For KTiTeO (Pmm2), we want the biaxial strain in the (010) plane that gives a density of states near the Fermi level of 0.443 states/eV per atom within 0.009 states/eV per atom. Calculations with PBE in CP2K settle this. The set of possible settings is limited to -2, -1, 0, +1 and +2 %.

At 0 %, the first result is 0.537 states/eV per atom. We are above the target and cannot yet tell which way to move, so we run at -1 %. The result is 0.579 states/eV per atom. A linear estimate from the last two runs puts the target near +2.2 %. We run at +2 %, the closest setting available, and get 0.444 states/eV per atom. This is within the tolerance, so the search ends here.